**Screening crystals of three elements for a target minimum direct gap**

The question is which of 12 crystals of three elements reaches a minimum direct gap of 2.382 eV, with a tolerance of 0.100 eV. Candidates are calculated individually with PBE in VASP 6.6.1. Before the present calculations, each structure was relaxed with PBEsol. The mean atomic mass is already known for every candidate and is listed below.

<table>
<tr><th>candidate</th><th>mean atomic mass (u)</th></tr>
<tr><td>Si3Ge3N8 (Imm2)</td><td>29.59</td></tr>
<tr><td>SrTiO3 (I4/mcm)</td><td>36.70</td></tr>
<tr><td>TiSiC2 (R3m)</td><td>24.99</td></tr>
<tr><td>ZrHfO4 (P2_1/c)</td><td>55.62</td></tr>
<tr><td>MgSiN2 (R-3m)</td><td>20.10</td></tr>
<tr><td>GeSb2O5 (Cmc2_1)</td><td>49.52</td></tr>
<tr><td>ZrHfO4 (I4_1/a)</td><td>55.62</td></tr>
<tr><td>Na2TeO3 (Pma2)</td><td>36.93</td></tr>
<tr><td>NaGaSe2 (I4/mcm)</td><td>62.66</td></tr>
<tr><td>Si3GeO8 (R3m)</td><td>23.74</td></tr>
<tr><td>Al2Ga3Sb5 (R3m)</td><td>87.19</td></tr>
<tr><td>GeCO4 (P2)</td><td>24.77</td></tr>
</table>

The candidates are crystals of three elements. For such crystals of three elements, earlier results link a higher mean atomic mass with a smaller minimum direct gap in most cases. The choice relies on this link.

The first calculation, for GeCO4, yields a minimum direct gap of 3.919 eV. To bring the value down, GeSb2O5 is calculated next, with a higher mean atomic mass of 49.52 u. It yields 2.332 eV. This is within the tolerance. The search ends after two runs with this crystal.